**Searching among crystals of space group Cm for a target band gap**

Which of 11 crystals of space group Cm has a band gap of 2.07 eV, to within 0.20 eV? We calculate the band gap with G0W0@PBE in VASP, one candidate at a time. The crystal structures had been relaxed beforehand with a different method, PBEsol. The mean atomic mass is already known for every candidate and is listed below.

```
candidate,mean atomic mass (u)
HfTi3O8,37.51
Li4VInO6,24.13
Sc2AlGa3P3N3,38.42
ScInO3,41.55
Nb2B2SO7,29.29
Ga2SiGeO7,32.01
Y2ZrHfO7,50.87
Al2SiGeO7,24.24
In2SiGeO7,40.21
Al4In2As5P,61.93
AlIn3As4,83.89
```

Earlier results for crystals of space group Cm show that those with a higher mean atomic mass mostly have a smaller band gap. This guides the choice of the next candidate.

1. We calculate Li4VInO6 first and obtain 5.11 eV.
2. The result lies above the target. We therefore move to Y2ZrHfO7, with a higher mean atomic mass of 50.87 u, and obtain 5.86 eV.
3. Here the rule of thumb fails, since Y2ZrHfO7 moves the result away from the target. We bear in mind that the mean atomic mass is not all that counts and continue. To bring the value down, we pick AlIn3As4, whose mean atomic mass of 83.89 u is higher. This yields 0.76 eV.
4. The value is below the target, so we turn to a crystal with a lower mean atomic mass. For Al4In2As5P, at 61.93 u, the result is 2.02 eV.

That matches 2.07 eV within the tolerance, so this crystal is the one sought, found after four runs.